Calculations with MACE-MPA-0 in MACE are used to find the biaxial strain in the (001) plane at which the density of Sc3InN4 (C2/c) equals 5.449 g/cm³ within 0.030 g/cm³. The choice is limited to -1.5, 0, +1.5 and +3 %, since calculations are possible at these settings and at no others.

At +1.5 %, the first calculation gives 5.272 g/cm³.

It is known that stretching a crystal usually lowers its density. Because the current value is too low, the next run used 0 % and obtained 5.397 g/cm³.

That moved toward the target without reaching it, so the search goes on to −1.5 %, which gives 5.525 g/cm³.

Between the adjacent settings −1.5 % and 0 % the result crosses 5.449 g/cm³, but neither lands within the tolerance, so no available setting fits. The nearest result is 5.397 g/cm³, from 0 %. A straight line through both results meets the target at roughly −0.6 %.